The question was at which biaxial strain in the (0001) plane the density of Ba4Ta2O9 (P6_3/m) comes to 6.78 g/cm³, within 0.01 g/cm³. We answered it with PBEsol calculations in VASP. No setting other than -2.4, -1.2, 0, +1.2 and +2.4 % is accessible to the calculations.

The initial run at 0 % resulted in 6.62 g/cm³. So far the result is too low. It is known that stretching a crystal usually lowers its density. The search therefore moves to -1.2 %. There the value is 6.69 g/cm³. From the last two runs, a linear estimate puts the target at about -2.7 %. The run at the nearest setting, -2.4 %, yielded 6.78 g/cm³. This meets the tolerance. In total, the search required three runs.